We wish to determine the share of Sn replaced by Pb for which CdSn3S4 (Pm-3m) has a lattice parameter a of 5.8762 Å, allowing a tolerance of 0.0070 Å. Each trial is a calculation with PET-MAD-S 1.6, carried out in UPET. The admissible settings for a run are 0, 33.3, 66.7 and 100 %. No other values can be treated.

The calculation at 66.7 %, our starting point, gives 5.8302 Å.
This is too low. With a single run the direction is not yet known, so a second run is made at 0 %. It gives 5.7380 Å.
Drawing a straight line through the two most recent points, we expect the target at roughly 100 %. The closest setting we can use is 100 %. It gives 5.8722 Å.
This value is close enough to 5.8762 Å, and the search is complete after three runs.